Task: among 9 crystals of space group Fm-3m, find one with an effective electron mass of 1.785 mₑ, within 0.060 mₑ. Each candidate is calculated in turn with LDA (VWN) in FLEUR MaX-R8.1. The geometries used here were relaxed with another method, r2SCAN. Earlier calculations give the band gap of each candidate. The table lists them.

| candidate | band gap (eV) |
|---|---|
| Li3Sb | 0.7 |
| KTi2BiO6 | 1.4 |
| Tl3SbBr6 | 0.8 |
| Rb2AgSbCl6 | 1.1 |
| Ba2ZrPbO6 | 2.2 |
| K2NaRhF6 | 1.8 |
| KLaTi2O6 | 1.7 |
| Rb2AgBiCl6 | 1.6 |
| Rb2NaRhF6 | 1.8 |

We choose by band gap. For crystals of space group Fm-3m, a larger band gap has mostly gone with a larger effective electron mass.

Rb2AgBiCl6 is calculated first. Its effective electron mass is 0.356 mₑ. This is too low, so we need a larger band gap. K2NaRhF6 has 1.8 eV. Its result is 1.778 mₑ. This crystal matches the target. The search ends.